**A search among crystals that contain nickel for a given Young's modulus**

Among 9 crystals that contain nickel, a crystal is sought whose Young's modulus is 111 GPa, to within 4 GPa. For this purpose the Young's modulus is calculated candidate by candidate with EAM using LAMMPS. Values of the volume per atom are available from earlier calculations for all candidates and are summarised in the following table.

```json
[
  {"candidate": "AlNiCu2 (P3m1)", "volume per atom (Å³)": 12.605},
  {"candidate": "Fe2CoNi (P-6m2)", "volume per atom (Å³)": 11.276},
  {"candidate": "NiPd (WC type)", "volume per atom (Å³)": 13.268},
  {"candidate": "Al5Ni (P4/mmm)", "volume per atom (Å³)": 15.777},
  {"candidate": "CoNi2Cu (P3m1)", "volume per atom (Å³)": 11.252},
  {"candidate": "CoNiCu2 (I-4m2)", "volume per atom (Å³)": 11.376},
  {"candidate": "Al4Ni3 (C2/m)", "volume per atom (Å³)": 13.897},
  {"candidate": "Fe7Co4Ni3 (Pm)", "volume per atom (Å³)": 11.373},
  {"candidate": "CoNi6Pt (Fm-3m)", "volume per atom (Å³)": 11.129}
]
```

In earlier results for crystals that contain nickel, the Young's modulus mostly falls as the volume per atom rises, a larger volume per atom going with a lower Young's modulus. This trend guides the selection.

For the first candidate, NiPd, the calculation gives 125 GPa. This result is too high, so a crystal with a larger volume per atom is taken next: Al4Ni3, with a volume per atom of 13.897 Å³. It gives 114 GPa. With this, the crystal that was sought has been found.